This work finds, by PBE+D3(BJ) calculations with the unnamed code, the strain along [1-100] under uniaxial stress for which the volume per atom of TaW3Te2S6 (P3m1) equals 18.992 Å³ to within 0.010 Å³. Runs are available at -0.75, 0, +0.75 and +1.5 % and at no intermediate values.

Initially, at +0.75 %, the value is 19.113 Å³.
Because stretching a crystal usually gives it more volume, a result that is too high points to -0.75 % as the next setting. This run gives 18.988 Å³.
Agreement with the target of 18.992 Å³ is within the tolerance, which concludes the search after two runs.
Exactly 18.992 Å³ corresponds, by interpolation, to roughly -0.702 %.